The question here is which of 13 crystals that contain selenium has a minimum direct gap of 5.2 eV, within 0.1 eV. The minimum direct gap is calculated with HSEsol in VASP, one candidate at a time. The structures used here are not relaxed with the same method. They were relaxed earlier with PBE.

Before the search, we already know the mean atomic mass of each candidate, as listed below.

| candidate | structure | mean atomic mass (u) |
|---|---|---|
| Mg6Te2SeS3 | P31m | 48.0 |
| Mg2Zn2SeS3 | P3m1 | 44.3 |
| Zn4Te3Se | P3m1 | 90.4 |
| SnPSe3 | P2_1/c | 77.3 |
| CaTi2PbSeO5 | Amm2 | 50.2 |
| MgZnSeS | P3m1 | 50.2 |
| GeSn2Te2Se | P3m1 | 107.4 |
| Zn2SeS | P-4m2 | 60.4 |
| HgCdSe2 | P3m1 | 117.7 |
| Cd2SeS | P3m1 | 84.0 |
| BeSe | zinc blende | 44.0 |
| Y2Te2Se | P-6m2 | 102.4 |
| GePb3TeSe3 | Cm | 132.3 |

The choice is guided by what earlier results show for crystals that contain selenium: where the mean atomic mass is higher, the minimum direct gap is mostly smaller. Starting with GeSn2Te2Se, we obtain 0.6 eV. Since the value falls short of the target, BeSe was taken next because of its lower mean atomic mass of 44.0 u. The result is 5.2 eV. So this is the crystal that was looked for, and no further candidates need to be checked.